The question is which of 13 crystals of two elements has a volume per atom of 42.22 Å³, within 1.00 Å³. The volume per atom is calculated with PET-OMat-S+D3(BJ) in UPET, one candidate at a time.

The candidates and their known mean atomic masses are as follows.

```
candidate     structure  mean atomic mass (u)
BiI3               C2/m                   147
SbI3              P-31m                   126
CdBr2              R-3m                    91
SnO                Cmce                    67
Li3Sb          P6_3/mmc                    36
CaF2           fluorite                    26
HgCl2              Pnma                    90
SrSe          CsCl type                    83
SnS2             P6_3mc                    61
MgTe          rock salt                    76
Ga2O3              C2/m                    37
Li2O       antifluorite                    10
CaI2             P6_3mc                    98
```

Earlier results cover crystals of two elements. Within this group, the volume per atom is mostly larger when the mean atomic mass is higher. This trend guides the next choice.

1. First, SbI3 is tried. Its volume per atom is 40.69 Å³.
2. The result falls short. The search moves to a higher mean atomic mass. The candidate is BiI3, at 147 u. The result is 42.46 Å³.

The condition is fulfilled by this crystal. No further candidates are examined.